I am searching for the share of S replaced by Se that brings the formation energy of WMo3S8 (Imm2) to -0.836 eV/atom, within 0.020 eV/atom. Each run is an r2SCAN+D3(BJ) calculation in the unnamed code. Runs are possible at 0, 12.5, 50, 75 and 100 % and at no other setting.

First setting tried: 100 %. Result: -0.719 eV/atom.
My starting point was already at the end of the range, and the result there was too high. That leaves only one direction to go, so the next run was 50 %, which gave -0.885 eV/atom.
The last two runs, joined by a straight line, point to about 65 %. The closest I can take is 75 %, which gives -0.801 eV/atom.
No setting hits the target. 50 % and 75 % are neighbours, and -0.836 eV/atom lies between their results, but neither is within tolerance. The closest is 75 % with -0.801 eV/atom. A straight line between the two reaches -0.836 eV/atom at about 65 %.